Crystals that contain zinc: finding a match for a target formation energy

The question is which of 17 crystals that contain zinc reaches a formation energy of -2.10 eV/atom, give or take 0.06 eV/atom. Each candidate gets its own vdW-DF-C09 calculation in SIESTA.

For each candidate, the mean nearest-neighbour distance is already known from earlier calculations, as shown in the table.

```json
[
  {"candidate": "ZnNiBi2", "structure": "P-3m1", "mean nearest-neighbour distance (Å)": 2.6579},
  {"candidate": "ZnS", "structure": "P6_3mc", "mean nearest-neighbour distance (Å)": 2.3408},
  {"candidate": "ZnCdO2", "structure": "P3m1", "mean nearest-neighbour distance (Å)": 2.0391},
  {"candidate": "Li2ZnSnS4", "structure": "I-42m", "mean nearest-neighbour distance (Å)": 2.3788},
  {"candidate": "Li2ZnGeTe2Se2", "structure": "P1", "mean nearest-neighbour distance (Å)": 2.5084},
  {"candidate": "ZnAg2GeTe2Se2", "structure": "P1", "mean nearest-neighbour distance (Å)": 2.5541},
  {"candidate": "ZnAg", "structure": "CsCl type", "mean nearest-neighbour distance (Å)": 2.6992},
  {"candidate": "ZnNiPt2", "structure": "P4/mmm", "mean nearest-neighbour distance (Å)": 2.6340},
  {"candidate": "ScZnGe", "structure": "P-62m", "mean nearest-neighbour distance (Å)": 2.6239},
  {"candidate": "ZnSn5O6", "structure": "P4mm", "mean nearest-neighbour distance (Å)": 2.1948},
  {"candidate": "Zn3CuO4", "structure": "Pm-3m", "mean nearest-neighbour distance (Å)": 2.1171},
  {"candidate": "Zn2CdO3", "structure": "P3m1", "mean nearest-neighbour distance (Å)": 1.9972},
  {"candidate": "MgZn5Te3S3", "structure": "P31m", "mean nearest-neighbour distance (Å)": 2.4253},
  {"candidate": "MgZnCd2Se4", "structure": "Cm", "mean nearest-neighbour distance (Å)": 2.5441},
  {"candidate": "LaZn", "structure": "CsCl type", "mean nearest-neighbour distance (Å)": 3.1853},
  {"candidate": "MgZnGeO4", "structure": "Imma", "mean nearest-neighbour distance (Å)": 1.8907},
  {"candidate": "Sc2Zn2S5", "structure": "P-3m1", "mean nearest-neighbour distance (Å)": 2.4895}
]
```

Looking at earlier results for crystals that contain zinc, we see that a larger mean nearest-neighbour distance usually comes with a higher formation energy. That tells us where to look.

We begin with ZnS and get a formation energy of -0.91 eV/atom. Since the result is above the target, we pick MgZnGeO4 with its smaller mean nearest-neighbour distance of 1.8907 Å. That gives -2.11 eV/atom. So this is the crystal we were looking for.